Selecting from crystals of space group Fm-3m a crystal with a required linear thermal expansion coefficient at 300 K

The question in this section is which of 16 crystals of space group Fm-3m has a linear thermal expansion coefficient at 300 K of 31 ×10⁻⁶/K, to within 1 ×10⁻⁶/K. The linear thermal expansion coefficient at 300 K was calculated one candidate at a time with PET-OMAD-S in UPET 0.3.1. Earlier calculations give the bulk modulus for every candidate, as shown in the following table.

| candidate | bulk modulus (GPa) |
|---|---|
| WMo3 | 268.82 |
| Li3Bi | 27.67 |
| Mg2FeH6 | 77.46 |
| V3Mo | 186.34 |
| Cs2NaInF6 | 37.12 |
| Sr2RuH6 | 48.36 |
| Li3Au | 36.94 |
| NbW3 | 257.51 |
| Ba2HfTiO6 | 164.85 |
| TaV3 | 165.09 |
| VCr3 | 229.14 |
| TaNb3 | 153.50 |
| Rb2NaRhF6 | 42.41 |
| RbKMg2F6 | 72.80 |
| NbVIr6 | 317.70 |
| Li3Sb | 32.70 |

Previous results indicate that, for crystals of space group Fm-3m, those with a higher bulk modulus tend to have a smaller linear thermal expansion coefficient at 300 K. I used this to select the candidates. The search started with V3Mo, giving a linear thermal expansion coefficient at 300 K of 8 ×10⁻⁶/K. The value is below the target, so the next candidate has a lower bulk modulus. This is Li3Bi (27.67 GPa), which gives 38 ×10⁻⁶/K. The last two results give a linear estimate of about 64.69 GPa for the bulk modulus. Among those left, RbKMg2F6 comes nearest at 72.80 GPa, and its result is 19 ×10⁻⁶/K. A linear estimate based on the last two results suggests a bulk modulus of about 44.30 GPa. Of the remaining crystals, Rb2NaRhF6 (42.41 GPa) lies nearest to this, and its result is 30 ×10⁻⁶/K. As this falls within the tolerance, this crystal is the one sought, and no further crystals were examined.